Which of the crystals of 5 elements has the wanted effective electron mass

Which of 14 crystals of 5 elements has an effective electron mass of 0.463 mₑ, within 0.020 mₑ? We calculate the effective electron mass one candidate at a time with LDA in SIESTA 5.4.2. Earlier calculations supply the band gap for all candidates. We list them in the table below.

\begin{tabular}{lrr}
\hline
candidate & structure & band gap (eV) \\
\hline
ZrHfTiGeO8 & I-4 & 3.14 \\
Mg2Zn3CdTe2Se4 & Cm & 0.89 \\
Rb3Ge3I6BrCl2 & Cm & 0.35 \\
Mg2ZnCdS2O2 & Pm & 1.20 \\
ZrSi2GeSn2N8 & Pm & 1.51 \\
AlGa4Sb2As2P & Cm & 0.51 \\
Mg2ZnHgTe3S & Pmm2 & 0.64 \\
Sc2AlGaInN5 & Imm2 & 1.36 \\
Mg2Cd2TeSeS2 & Amm2 & 1.12 \\
MgZnSi2Sb2As2 & C2 & 0.44 \\
Rb3Ge3I6Br2Cl & Cm & 0.42 \\
TaVWMoO11 & R3m & 1.34 \\
RbHf2AlSO5 & Pmmm & 1.77 \\
Y2AlGa2InN6 & P1 & 2.44 \\
\hline
\end{tabular}

For crystals of 5 elements, earlier results link a larger band gap mostly to a larger effective electron mass. We pick candidates with this in mind.

1. ZrSi2GeSn2N8 comes first. Its effective electron mass is 0.324 mₑ.
2. Too low, so we turn to a larger band gap and pick RbHf2AlSO5 (1.77 eV). The result is 0.452 mₑ.

This meets the target 0.463 mₑ, so this crystal is the one we look for. The search ends after two runs.